The task is to find which of 13 crystals of four elements has a formation energy of −0.51 eV/atom, to within 0.09 eV/atom. We work through the candidates one by one. The calculations use LDA in SIESTA 5.4.2. The following table lists the mean atomic mass of the candidates, which is already known.

\begin{tabular}{lr}
\hline
candidate & mean atomic mass (u) \\
\hline
SnBiSbTe4 (R3m) & 137.12 \\
In2Ni3Pd3Sb2 (Pmm2) & 96.85 \\
Ca4SiIBr3 (P-43m) & 61.67 \\
K2TaNbO6 (Fm-3m) & 44.80 \\
GaAg2BiO4 (P-3m1) & 69.80 \\
Sb2TeSeS (Pm) & 96.43 \\
ZnInAsTe (R3m) & 95.68 \\
FeCoPtRh (Pmmm) & 103.19 \\
Al2GaInSe6 (P-3m1) & 71.23 \\
Ti2WMoSi4 (Pm) & 60.98 \\
Na2Li2AsBr (R3m) & 35.78 \\
YInGe2O7 (C2) & 41.91 \\
YScAl2N4 (Pmm2) & 30.48 \\
\hline
\end{tabular}

For crystals of four elements, earlier results show that the mean atomic mass and the formation energy mostly rise together. So a higher mean atomic mass points to a higher formation energy. I chose candidates with this in mind. Our first candidate is YInGe2O7, with a calculated formation energy of −2.40 eV/atom. The result is below the target. The next candidate should have a higher mean atomic mass. We choose In2Ni3Pd3Sb2, at 96.85 u. It gives −0.17 eV/atom. We draw a straight line through the last two results. It meets the target at a mean atomic mass of about 88.47 u. The nearest remaining crystal is ZnInAsTe (95.68 u). Its result is −0.24 eV/atom. Since the result is too high, we look for a lower mean atomic mass. Al2GaInSe6 has 71.23 u. Its result is −0.58 eV/atom. It meets the target within the tolerance. The search needed four runs to find this crystal.